Among 10 films with (001) faces, which one has a surface energy of 2.2 J/m², to within 0.1 J/m²? Candidates are calculated one after the other with rigid-ion Morse in LAMMPS 22 Jul 2025. For all candidates, the mean nearest-neighbour distance has already been calculated. The values are collected below.

| candidate | crystal structure | film | mean nearest-neighbour distance (Å) |
|---|---|---|---|
| MgSn2O5(001) | Cmcm | 5.1 Å | 1.938 |
| BaGeO3(001) | P2_12_12_1 | 12.8 Å | 1.894 |
| Al2O3(001) | C2/m | 16.3 Å | 1.723 |
| TiO2(001) | rutile | 7.4 Å | 1.848 |
| Mg4ZnO5(001) | Immm | 22.1 Å | 2.087 |
| CaO(001) | rock salt | 4.8 Å | 2.387 |
| Ba2SnO4(001) | I4/mmm | 20.2 Å | 2.260 |
| Al4SiO8(001) | C2/m | 7.4 Å | 1.739 |
| ScAlO3(001) | Pnma | 9.8 Å | 1.921 |
| ZnSn2O5(001) | Cmcm | 10.4 Å | 1.953 |

For films with (001) faces, previous results indicate that the surface energy is mostly lower where the mean nearest-neighbour distance is larger. The next candidate is chosen on this basis.

The first calculation is carried out for Al2O3(001) and yields a surface energy of 2.5 J/m². As the result is too high, a candidate with a larger mean nearest-neighbour distance is taken next. For TiO2(001) (1.848 Å), the calculation gives 2.3 J/m². With this result the search is complete after two runs. The crystal matches 2.2 J/m² within the tolerance.